### Finding the strain along [0001] under uniaxial stress that gives Si3C (P3m1) a target transverse strain

The goal is a transverse strain of -0.440 %, within 0.080 %, for Si3C (P3m1), and the setting we vary is the strain along [0001] under uniaxial stress. All runs use PBE in SIESTA. Only the settings -2.4, -1.2, +1.2 and +2.4 % are available for runs, so the search is limited to these.

The search begins at -1.2 %, where the value is 0.356 %.

Our current value is too high. Physics points the way here: a crystal that is stretched in one direction usually shrinks across it. Following that, we moved to +1.2 % and obtained -0.405 %. This lies within the tolerance of the target, so the search ends here, after two runs.